Search among crystals that contain aluminium for a target shear modulus

The aim was to find which of 9 crystals that contain aluminium had a shear modulus of 40 GPa, within 2 GPa. The shear modulus was calculated for one candidate at a time with PET-OMat-S in UPET.

Values of the formation energy were available from earlier calculations for all candidates. They are collected in the table below.

<table>
<tr><th>candidate</th><th>formation energy (eV/atom)</th></tr>
<tr><td>Zn2AlPt3 (P4/mmm)</td><td>-0.7250</td></tr>
<tr><td>La4Al12CuAgAu2 (I4mm)</td><td>-0.5680</td></tr>
<tr><td>AlInAg2Te4 (I-4)</td><td>-0.3351</td></tr>
<tr><td>Al3Ni3Ru2 (Pmm2)</td><td>-0.4050</td></tr>
<tr><td>AlIn2AsP2 (I-4m2)</td><td>-0.3355</td></tr>
<tr><td>Al2NiCu2Rh3 (Fmm2)</td><td>-0.3061</td></tr>
<tr><td>Sc2AlGa2N5 (R3m)</td><td>-0.9987</td></tr>
<tr><td>Ca2AlCd2As (P-6)</td><td>-0.4990</td></tr>
<tr><td>ZrAl3 (I4/mmm)</td><td>-0.4748</td></tr>
</table>

For crystals that contain aluminium, earlier results indicated that the shear modulus is mostly lower where the formation energy is higher. This was used to pick candidates.

The search began with Sc2AlGa2N5, whose shear modulus came out as 106 GPa.

To bring the value down, a higher formation energy was needed. Ca2AlCd2As, with a formation energy of -0.4990 eV/atom, came next and gave 25 GPa.

The straight line through the two latest results met the target at a formation energy of about -0.5915 eV/atom, and La4Al12CuAgAu2, at -0.5680 eV/atom, was the nearest candidate left. It gave 46 GPa.

The search closed without a result. From the values obtained and the rule that guided the choice of candidates, the formation energy sought lay between -0.5680 eV/atom and -0.4990 eV/atom. Of the candidates still untried, none fell between these limits. Among the crystals computed, La4Al12CuAgAu2 was closest, at 46 GPa.